### The shear modulus across crystals that contain aluminium and the crystal closest to a target

Out of 13 crystals that contain aluminium, we want the one with a shear modulus of 123 GPa, within 4 GPa. Candidates are calculated in turn with PBEsol, using the unnamed code. Earlier calculations provide the formation energy for every candidate, listed in the following table.

<table>
<tr><th>candidate</th><th>structure</th><th>formation energy (eV/atom)</th></tr>
<tr><td>MnAlFeNi</td><td>F-43m</td><td>−0.2703</td></tr>
<tr><td>Al3CoNiCu</td><td>Amm2</td><td>−0.3362</td></tr>
<tr><td>AlGa4InAs6</td><td>Cm</td><td>−0.3075</td></tr>
<tr><td>TaAlPb2O6</td><td>Fm-3m</td><td>−2.2778</td></tr>
<tr><td>Al3GaSb3P</td><td>R3m</td><td>−0.1774</td></tr>
<tr><td>AlIrO4</td><td>I4_1md</td><td>−1.7782</td></tr>
<tr><td>Ti2AlCu</td><td>P4/mmm</td><td>−0.2490</td></tr>
<tr><td>LiAl5O8</td><td>Pmna</td><td>−3.0133</td></tr>
<tr><td>ZnAlSbTe</td><td>R3m</td><td>−0.2535</td></tr>
<tr><td>Al2CuPt</td><td>P4/mmm</td><td>−0.6122</td></tr>
<tr><td>Al4GaSb5</td><td>I-4</td><td>−0.1201</td></tr>
<tr><td>Al5InAsN5</td><td>P3m1</td><td>−0.8816</td></tr>
<tr><td>Al4In2Sb4AsP</td><td>Cm</td><td>−0.1233</td></tr>
</table>

Among crystals that contain aluminium, a higher formation energy has mostly gone with a lower shear modulus in earlier results. That guides which candidate we try.

The first candidate is AlGa4InAs6, and its shear modulus comes out as 39 GPa. That is too low, so the next pick has a lower formation energy: TaAlPb2O6, at −2.2778 eV/atom. It gives 97 GPa. Too low, which points to a lower formation energy. LiAl5O8, at −3.0133 eV/atom, gives 120 GPa. With 120 GPa, LiAl5O8 is within range of 123 GPa. That took three runs.